Task: find which of 12 crystals of three elements has a density of 4.7 g/cm³ within 0.3 g/cm³, calculating the density with PBEsol in Quantum ESPRESSO for one candidate at a time.

Each candidate's mean atomic mass is known beforehand and given below.

```
candidate,structure,mean atomic mass (u)
LiY6In,P-6m2,82
MgPbSe2,P4/mmm,97
Si5GeSn2,Cm,56
HfZnN2,R-3m,68
YAg3Si2,P6/mmm,78
GaIn4As5,R3m,90
Cd4TeSe3,Cm,102
Na3LiBr4,Pm-3m,49
CrCS,Pmn2_1,32
MoPb2O5,C2/m,74
La3CdHg2,P-3m1,155
TaNb2Ru9,P-3m1,106
```

The choice is guided by earlier results for crystals of three elements: a higher mean atomic mass mostly means a higher density.

1. The first run, for HfZnN2, gives 10.3 g/cm³.
2. To come down, the search turns to a lower mean atomic mass: CrCS (mean atomic mass 32 u) yields 5.0 g/cm³.

CrCS gives 5.0 g/cm³ and meets the target. Total: two runs.